# Finding the strain along [1-100] under uniaxial stress that gives WMoTeSe3 (P3m1) a target band gap

At what strain along [1-100] under uniaxial stress does the band gap of WMoTeSe3 (P3m1) come to 0.497 eV, within 0.008 eV? To find out, we ran rev-vdW-DF2 calculations in VASP 6.6.1 at several settings. The settings open to us are -4.5, -3, -1.5 and 0 %, and no runs are possible in between.

The search begins at -1.5 %, where the value is 0.436 eV. This is too low, and a single run does not tell us which way to go, so a second run is made at -3 %. It gives 0.467 eV. Fitting a straight line through the two most recent results gives about -4.5 %, and the nearest setting, -4.5 %, yields 0.491 eV. With 0.491 eV at -4.5 %, the target of 0.497 eV is met, and the search ends after three runs.